## Density of HfPdSi (Pnma) as a function of pressure

For HfPdSi (Pnma), the pressure that gives a density of 10.6 g/cm³ within 0.1 g/cm³ is determined with PBE, using the unnamed plane-wave code. Only the settings 0, 5, 10 and 15 GPa are available for runs.

The first run, at 5 GPa, gives 10.9 g/cm³. Because pressure raises the density, and the value so far is too high, the search was moved to 0 GPa. A value of 10.6 g/cm³ was found. With this, 10.6 g/cm³ is reached within the tolerance, and no further setting is tried.